Task: among 9 crystals of space group Fm-3m that contain molybdenum, find one with a density of 17.598 g/cm³, within 0.400 g/cm³. Each candidate is calculated in turn with LDA in GPAW 26.7.0. The table below gives the known mean atomic mass of each candidate.

```
candidate	mean atomic mass (u)
Ta3Mo	160
W3Mo	162
Zn6Mo	70
Sr2ZnMoO6	43
Mo3Te	104
Cd6Mo	110
Ga6Mo	73
TaMo3	117
Ba2ZnMoO6	53
```

Earlier results for crystals of space group Fm-3m that contain molybdenum show that a higher mean atomic mass mostly goes with a higher density. We use this to choose. We begin with TaMo3 and get 12.599 g/cm³. That is too low. So a crystal with a higher mean atomic mass is next: W3Mo, with 162 u. It gives 17.605 g/cm³. The result meets 17.598 g/cm³. This is the crystal we sought, found after two runs.